### Finding the biaxial strain in the (001) plane that gives WSiC2 (I-42d) a chosen volume per atom

The goal here is to find the biaxial strain in the (001) plane at which WSiC2 (I-42d) has a volume per atom of 11.74 Å³, within 0.02 Å³. We answer this with PBEsol, using the unnamed plane-wave code. The set of allowed settings is limited to -2, -1, 0, +1 and +2 %.

We start at 0 %. This gives 11.58 Å³.

To correct a value that is too low, we use the fact that stretching a crystal usually gives it more volume. This leads to +1 %, and the run gives 11.66 Å³.

If we draw a straight line through the last two results, it meets the target at roughly +2.0 %. We use the closest setting, +2 %, and obtain 11.73 Å³.

This is within the tolerance, so the search ends after three runs.